At which share of F replaced by H does MgZnF4 (P-42_1m) attain a bulk modulus of 91.74 GPa (tolerance 1.00 GPa)? This is addressed with PET-MAD-S 1.6 calculations performed in UPET. Calculations are available only at the following settings: 12.5, 62.5, 75 and 100 %.

The first setting, 62.5 %, yields 72.97 GPa. Too low. To determine the trend, a second run is made at 100 %, yielding 62.74 GPa. Since the previous step increased the deviation, the next setting is 12.5 %, on the other side, with 91.93 GPa. This agrees with the target within the tolerance. The search ends after three runs.